## The hunt through crystals with the spinel structure for a given formation energy

Among 15 crystals with the spinel structure, we look for one whose formation energy is -1.631 eV/atom, give or take 0.040 eV/atom, using PBE in the unnamed code to calculate one candidate after another.

The following table lists the volume per atom of the candidates, known from earlier calculations.

| candidate | volume per atom (Å³) |
|---|---|
| Ga2CdO4 | 11.89 |
| Cu2SnO4 | 11.76 |
| AlPt2O4 | 11.91 |
| Al2CdS4 | 19.90 |
| Cr2GeO4 | 11.68 |
| Sc2ZnO4 | 12.17 |
| Ti2CuS4 | 17.95 |
| Zn2SnO4 | 11.99 |
| ZnAl2S4 | 18.33 |
| Co2SiO4 | 9.70 |
| Cr2CdS4 | 19.57 |
| AlCd2O4 | 12.75 |
| ZnGa2O4 | 10.77 |
| Cd2SnO4 | 14.40 |
| CaFe2Se4 | 22.23 |

A pattern from earlier results for crystals with the spinel structure helps here: those whose volume per atom is larger mostly have a formation energy that is higher.

Calculated first, ZnGa2O4 yields a formation energy of -1.753 eV/atom. The value is below the target, so the next choice is Cr2GeO4, with a larger volume per atom of 11.68 Å³, and it gives -1.599 eV/atom. This is the crystal the search was looking for, found after two runs.